Which of 10 crystals that contain gallium has a maximum zone-centre phonon frequency without LO shift of 253.44 cm⁻¹, within 20.00 cm⁻¹? To find out, the maximum zone-centre phonon frequency without LO shift is calculated for one candidate at a time with PBEsol in the unnamed plane-wave code.

Earlier calculations give the volume per atom of each candidate, and these values are listed in the table below.

| candidate | structure | volume per atom (Å³) |
|---|---|---|
| NbGaPb2O6 | Amm2 | 12.7 |
| GaIn3P4 | Cmmm | 19.4 |
| Al4GaAs5 | R3m | 22.8 |
| Al2GaIn2As5 | R3m | 24.9 |
| Ga2SbAs | Pmn2_1 | 25.5 |
| GaAg2BS4 | I-4 | 18.3 |
| Al2Ga3InAs6 | P31m | 23.5 |
| MgGa3Pt | I4mm | 17.5 |
| GaIn3N4 | Cm | 14.4 |
| Al2Ga2SbN3 | Amm2 | 15.5 |

Earlier results for crystals that contain gallium show that those with a larger volume per atom mostly have a lower maximum zone-centre phonon frequency without LO shift. This trend guides the choice of which candidate to try next.

We start with GaIn3N4, for which the calculation gives 616.79 cm⁻¹.

Because the last value is too high, the next candidate should have a larger volume per atom. Al2Ga3InAs6, at 23.5 Å³, is chosen and yields 360.65 cm⁻¹.

That result is too high, so a crystal with a larger volume per atom comes next: Ga2SbAs, whose volume per atom is 25.5 Å³. It gives 253.73 cm⁻¹.

This is within the tolerance around the target of 253.44 cm⁻¹, so the crystal sought has been found.